# Search among crystals that contain tin for a target effective hole mass

This section searches 17 crystals that contain tin for an effective hole mass of 2.9 mₑ ± 0.1 mₑ. Calculations use WC in SIESTA, one candidate at a time. The table lists the band gap of every candidate, taken from earlier calculations.

| candidate | structure | band gap (eV) |
|---|---|---|
| Ge4SnTe4S | R3m | 0.50 |
| SnC2O6 | C2 | 2.38 |
| Zn4Si2GeSnN8 | P1 | 1.95 |
| Ba2ZrSnO6 | Fm-3m | 3.70 |
| MgSn3O4 | P2_1/m | 0.56 |
| Ba3Ti2SnO9 | Cmmm | 2.29 |
| HfTi2SnO8 | Imm2 | 1.64 |
| ZnCdSn2O6 | R3 | 0.98 |
| Sn2SeO3 | R-3m | 1.46 |
| MgSnAs2 | I-42d | 0.41 |
| SnPbSeS | R3m | 0.39 |
| BaZr2SnO6 | Amm2 | 3.12 |
| GeSnTeSe | R3m | 0.31 |
| SnC | zinc blende | 0.85 |
| Zn2SiSnN4 | Pc | 1.35 |
| ZrTi2SnO8 | Imm2 | 1.64 |
| SiGe2SnO8 | Imm2 | 1.18 |

Earlier results for crystals that contain tin show that those with a larger band gap mostly have a larger effective hole mass. This guides the choice of candidates. For SnC2O6, the first candidate, the calculation gives 2.3 mₑ. The value is too low. BaZr2SnO6, whose band gap is larger at 3.12 eV, is calculated next and gives 2.9 mₑ. The crystal sought has been found, after two runs.